Which of 9 crystals that contain platinum has a formation energy of −0.4086 eV/atom, within 0.0200 eV/atom? The formation energy is calculated with PBE+D3(BJ) in GPAW 26.7.0, one candidate at a time.

Values of the mean nearest-neighbour distance are available for all candidates from earlier calculations. They are set out in the following table.

| candidate | structure | mean nearest-neighbour distance (Å) |
|---|---|---|
| HfPtSe2S2 | Pm | 2.4826 |
| Pt3SnS8 | P-3m1 | 2.4154 |
| TaPtSe2S2 | P-3m1 | 2.4941 |
| HfPtS4 | C2/m | 2.4448 |
| PtSnSeS3 | Pm | 2.4484 |
| PtAs2 | P-3m1 | 2.5316 |
| VPtSe4 | C2/m | 2.5090 |
| HfPtSe3S | Cm | 2.5131 |
| VPt2Se6 | C2/m | 2.5158 |

Among crystals that contain platinum, those with a larger mean nearest-neighbour distance have mostly been found to have a higher formation energy as well. The choice is guided accordingly. The search is begun with HfPtSe3S, for which −0.8559 eV/atom is obtained. Too low a value calls for a larger mean nearest-neighbour distance, and PtAs2, with 2.5316 Å, is calculated next, yielding −0.1813 eV/atom. A straight line through the last two results puts the target at a mean nearest-neighbour distance of about 2.5254 Å. Of the remaining candidates, VPt2Se6 comes nearest (2.5158 Å) and gives −0.4073 eV/atom. This is the crystal that was sought, and the search ends after three runs.